### Screening crystals with the fluorite structure for a target lattice parameter a

Goal: find which of 14 crystals with the fluorite structure has a lattice parameter a of 5.62 Å, within 0.06 Å. The lattice parameter a is calculated for one candidate at a time with SevenNet-l3i5 in SevenNet. Known mean atomic mass of each candidate:

| candidate | mean atomic mass (u) |
|---|---|
| CaSi2 | 32 |
| VO2 | 28 |
| RuSi2 | 52 |
| ZrH2 | 31 |
| LaH2 | 47 |
| SrH2 | 30 |
| HfO2 | 70 |
| AlMo2 | 73 |
| HfS2 | 81 |
| SrF2 | 42 |
| TiSi2 | 35 |
| HfCl2 | 83 |
| RuMo2 | 98 |
| CaF2 | 26 |

Among crystals with the fluorite structure, a higher mean atomic mass has mostly gone with a larger lattice parameter a in earlier results, so that guides which candidate to try.

The search begins with HfCl2, whose lattice parameter a is 6.29 Å.

Since the value is too high, RuSi2 is tried next for its lower mean atomic mass of 52 u. It gives 5.69 Å.

The last two results give a linear estimate of about 48 u for the mean atomic mass. Among the remaining crystals LaH2 is closest, at 47 u. It gives 5.65 Å.

Done. LaH2 gives 5.65 Å, within range of 5.62 Å, after three runs.